The question was which of 10 crystals with the zinc-blende structure reaches a volume per atom of 38.5 Å³ within 1.0 Å³, and we answered it by calculating one candidate at a time with PBEsol in GPAW. The table gives the known mean atomic mass of every candidate.

| candidate | mean atomic mass (u) |
|---|---|
| PbTe | 167 |
| LaAs | 107 |
| CrP | 41 |
| SiSn | 73 |
| ZnO | 41 |
| SnSb | 120 |
| PdSb | 114 |
| CdO | 64 |
| GeSn | 96 |
| TaC | 96 |

Earlier results for crystals with the zinc-blende structure show that those with a higher mean atomic mass mostly have a larger volume per atom, which guides the choice among these candidates. The search began with CrP, with a result of 17.8 Å³. Too low, so a higher mean atomic mass was needed next. LaAs, with a mean atomic mass of 107 u, yields 38.0 Å³. This is within the tolerance, so the crystal sought has been found after two runs.